One candidate at a time, the formation energy of 10 crystals that contain vanadium is calculated with PET-OMAD-S in UPET until one comes to -0.563 eV/atom within 0.030 eV/atom. The mean nearest-neighbour distance of each candidate, from earlier calculations, is listed below.

| candidate | mean nearest-neighbour distance (Å) |
|---|---|
| V3Pt (Cu3Au type) | 2.6746 |
| V2C (Pbcn) | 1.9897 |
| ZrV3CN3 (Amm2) | 2.0242 |
| Hf3VAlSi3 (Pm) | 2.5379 |
| ZrTaV4 (I2_12_12_1) | 2.6225 |
| Ta2VCN2 (Pm) | 2.0582 |
| NbVCN (P3m1) | 2.1236 |
| NbVC2 (Fd-3m) | 2.1220 |
| NbV4Si3 (I4/mcm) | 2.4418 |
| V3Au (Cu3Au type) | 2.6998 |

In crystals that contain vanadium, as earlier results show, a higher formation energy mostly accompanies a larger mean nearest-neighbour distance. The search uses this as a guide.

A first calculation, for V3Pt, gives -0.244 eV/atom.

That is too high. The next candidate has a smaller mean nearest-neighbour distance: NbV4Si3 (2.4418 Å), which gives -0.566 eV/atom.

The result is close enough to the target, and the search among crystals stops here.